Search over biaxial strain in the (0001) plane for a given minimum direct gap of Si2Ge (P-3m1)

At which biaxial strain in the (0001) plane does the minimum direct gap of Si2Ge (P-3m1) come to 0.424 eV, within 0.040 eV? Calculations with PBEsol in Quantum ESPRESSO are used to answer this. The available settings are limited to 0, +1.2, +2.4 and +3.6 %.

Starting at 0 %, the result is 1.149 eV.

The first run used the setting at one end of the range. Its value was too high. Only settings on one side are left, so +1.2 % is next. It gives 0.918 eV.

A straight line through the last two runs reaches the target at about +3.8 %. The nearest available setting is +3.6 %, which gives 0.420 eV.

The value falls inside the tolerance, which ends the search.

The table below lists all runs described above in the order they were performed.

| strain (%) | minimum direct gap (eV) |
|---|---|
| 0 | 1.149 |
| 1.2 | 0.918 |
| 3.6 | 0.420 |